Using LAMMPS at the Vashishta level, we search for the biaxial strain in the (001) plane at which the in-plane stress of InP (zinc blende) equals -0.9 GPa within 0.2 GPa. Calculations could be carried out only at -2, -1, +1 and +2 %.

The first run, at +2 %, gives 1.8 GPa. The value obtained so far is too high. Since more stretching needs more tensile stress, the next run used -1 %, which gave -1.0 GPa. The result agrees with the target of -0.9 GPa within the tolerance, which concludes the search.